Which of 15 crystals of space group Cmcm attains a longitudinal speed of sound of 2.9 km/s, within a tolerance of 0.2 km/s? Candidates are calculated in turn, at the PBEsol level in Quantum ESPRESSO 7.5. Previous calculations provide the volume per atom for all of the candidates. These values are given below.

```
candidate	volume per atom (Å³)
InBr	30.26
VInO4	13.50
LiTi2N3	10.95
CsLiO	25.06
SrCaZnN2	17.13
InI	34.64
HfSi	16.66
CdSO4	13.22
VAlO4	10.79
CsSrCl3	33.20
BaGe	31.73
ScVO4	12.90
ZrSi	17.22
VGaO4	11.49
TlCl	28.89
```

Among crystals of space group Cmcm, a larger volume per atom has generally gone together with a lower longitudinal speed of sound in earlier results. The search makes use of this. We begin with InBr, which gives 2.6 km/s. To raise the result, a candidate with a smaller volume per atom is needed, and CsLiO (25.06 Å³) is calculated next, giving 2.8 km/s. As the value lies within the tolerance of the target, this crystal is the one sought, found after two runs.